I search for the pressure that gives Te6H2C7 (P-1) a lattice parameter b of 6.6038 Å, within 0.0100 Å. The runs use r2SCAN+rVV10 in the unnamed code. I can run the calculations at 0, 1.5, 3 and 4.5 GPa and at no other settings.

At 0 GPa, the first run comes out at 6.8914 Å. The value so far is too high. Since pressure usually shortens the lattice parameters, I move to 3 GPa, which gives 6.6625 Å.

Since the last step goes the right way without getting there, I try 4.5 GPa, further on, and get 6.6024 Å. It falls within the tolerance, which ends the search after three runs. Interpolating between the runs, exactly 6.6038 Å would come at about 4.47 GPa.